This section traces a search for the biaxial strain in the (001) plane at which the density of CsSnI2Br (P4/mmm) equals 4.239 g/cm³, within 0.010 g/cm³, based on rev-vdW-DF2 calculations performed in CP2K. Calculations are available only at the following settings: -1.5, -0.75, 0, +0.75 and +1.5 %.

At 0 %, the initial run returns 4.188 g/cm³. The current value is too low, and the physics offers a clear guide here: stretching a crystal usually lowers its density. Following this, the search turns to −0.75 %, where the value is 4.243 g/cm³.

This meets the target of 4.239 g/cm³ within the tolerance, which concludes the search after two runs. Between the calculated points, exactly 4.239 g/cm³ corresponds to roughly −0.695 %.